**The biaxial strain in the (001) plane that gives SiO2 (I-42d) a chosen minimum direct gap**

Task: find the biaxial strain in the (001) plane at which the minimum direct gap of SiO2 (I-42d) reaches 5.822 eV, within 0.008 eV. Calculations with PBEsol in VASP 6.6.1 answer this. Runs are possible only at -2, -1, 0, +1 and +2 %.

The first run, at 0 %, gives 5.779 eV. Below target. A second run at +2 % is needed to see the direction, and it gives 5.693 eV. By a linear estimate, the target lies near −1.0 %. The next run uses the nearest setting, −1 %, and returns 5.818 eV. Close enough to 5.822 eV. The search stops after three runs.